Which of the 8 crystals that contain indium has a formation energy within 0.10 eV/atom of -2.61 eV/atom? I calculated the candidates in turn with LDA, using Quantum ESPRESSO.

The candidates and their known mean atomic masses are as follows.

```
candidate    structure  mean atomic mass (u)
Al2GaInO6           Cm                 33.45
Al2InAsN2        I-4m2                 45.29
In5SbAs2P2         R3m                 90.77
In3As2N           P3m1                 84.72
InAlSb2            R3m                 96.33
Ba2GaInO4F2     I4/mmm                 56.12
In3SbAsP          Imm2                 95.35
AlInO3             R3c                 37.96
```

Earlier results for crystals that contain indium show that those with a higher mean atomic mass mostly also have a higher formation energy, and this is used to guide the choice of candidates.

The first candidate is Al2InAsN2, with a calculated formation energy of -0.55 eV/atom.

Since the result is above the target, I chose a crystal with a lower mean atomic mass, namely Al2GaInO6 (33.45 u), which gave -2.63 eV/atom.

The result agrees with -2.61 eV/atom, which identifies this crystal as the one sought.